# Screening crystals of four elements by mean nearest-neighbour distance

Candidates from a set of 15 crystals of four elements are calculated one at a time with r2SCAN+D3(BJ) in VASP 6.6.1, until one shows a mean nearest-neighbour distance of 2.766 Å within 0.050 Å. Each candidate's mean atomic mass, known in advance, appears in the table below.

| candidate | structure | mean atomic mass (u) |
|---|---|---|
| Y2Bi2NCl | P3m1 | 107.54 |
| Sn2TeSe2S | Pm | 92.50 |
| LiGeBO4 | I-4 | 22.05 |
| HfSn2Se4S2 | Cm | 88.43 |
| TiW3Te4S4 | Pm | 103.17 |
| WMoSe2S2 | Cm | 83.64 |
| Ti2Sn2SeS7 | P3m1 | 53.05 |
| Al3B3SbN5 | Cm | 25.43 |
| ZrPtSe2S2 | P3m1 | 84.73 |
| ZrHf2Te5S | Cm | 124.25 |
| TiTaSnS6 | R3 | 59.99 |
| In2Sb2SeS | Pm | 97.37 |
| WMo3Se6S2 | Cm | 84.14 |
| Ca3Ag3SbP2 | P-6 | 69.73 |
| TaWSn2S8 | Pmm2 | 71.56 |

For crystals of four elements, earlier results link a higher mean atomic mass to a larger mean nearest-neighbour distance in most cases, which directs the search. Starting with TiW3Te4S4, we find a mean nearest-neighbour distance of 2.517 Å. The value falls short of the target, and we choose ZrHf2Te5S, whose mean atomic mass is higher at 124.25 u. It gives 2.756 Å. This crystal is the one sought, and the search ends.